Calculations with PBEsol in FLEUR, one candidate at a time, are used to find which of 12 crystals that contain platinum has a density of states near the Fermi level of 0.92 states/eV per atom, allowing 0.03 states/eV per atom. These calculations started from structures already relaxed with r2SCAN.

The mean atomic mass of all candidates is already available and is shown below.

```
candidate,mean atomic mass (u)
LaPtSn (half-Heusler),151
Ga2Pt (antifluorite),112
AlCuPt2 (I4/mmm),120
PdPtSi2 (Pmc2_1),89
Pt4Mo (I4/m),175
Fe2CoNi3Pt2 (Pmmm),92
LiCdPtSn (F-43m),108
Al4CuPt (I422),61
NbPt (NiAs type),144
Pd3Pt2Ge2Sn3 (P3m1),121
MgPt (P2_13),110
AlPt3 (Cu3Au type),153
```

The choice is guided by a trend seen in earlier results for crystals that contain platinum: those with a higher mean atomic mass mostly have a higher density of states near the Fermi level as well. The search starts with LiCdPtSn, which gives 0.25 states/eV per atom. Being too low, the result points towards a higher mean atomic mass, so AlPt3 is tried next. Its mean atomic mass is 153 u, and it yields 0.67 states/eV per atom. The value lies below the target. A higher mean atomic mass is needed, and Pt4Mo, with 175 u, gives 0.93 states/eV per atom. This result is close enough to the target of 0.92 states/eV per atom, which makes this crystal the one sought.